For Cu (fcc), the strain along [111] under uniaxial stress is varied until the Drude plasma energy reaches 9.034 eV within 0.004 eV. Each run is a PBEsol calculation in the unnamed code. Results are available for 0, +1, +2 and +3 %, and nowhere in between.

The search opens with a run at 0 %, which gives 9.083 eV. A first run at the edge of the range gave a value that was too high. Because settings remain on one side only, +2 % is tried next. It gives 9.031 eV. With the target of 9.034 eV met within the tolerance, the search ends. By interpolation, the setting for exactly 9.034 eV is about +1.88 %.